I want to find which of 9 crystals of space group Cm has a band gap of 0.6 eV, within 0.1 eV. I calculate the band gap one candidate at a time with HSE06 in VASP. The geometries come from an earlier relaxation with PBEsol. Below are the candidates with their known mean atomic mass.

```
candidate       mean atomic mass (u)
Si3Ge3Sn2                         67
In2AsP                            84
GaAgSe2                           84
Al3Ga2InP6                        43
Ba2Sr2Mg2P3Cl3                    58
AlGa2BP4                          38
ZrTa2PbSe8                       108
Zn5Cd3S8                          58
LaScTaNbO8                        49
```

The choice is guided by earlier results for crystals of space group Cm, where a higher mean atomic mass has mostly come with a smaller band gap. Starting with Si3Ge3Sn2, I obtain a band gap of 0.8 eV. The result is too high. Next is In2AsP, whose mean atomic mass is higher at 84 u, and it gives 0.9 eV. The rule of thumb fails for In2AsP: the result moved away from the target. Clearly the mean atomic mass is not all that matters. I keep searching. To bring the value down I go to a higher mean atomic mass: ZrTa2PbSe8 at 108 u gives 0.6 eV. I stopped here, since this crystal fits the target of 0.6 eV.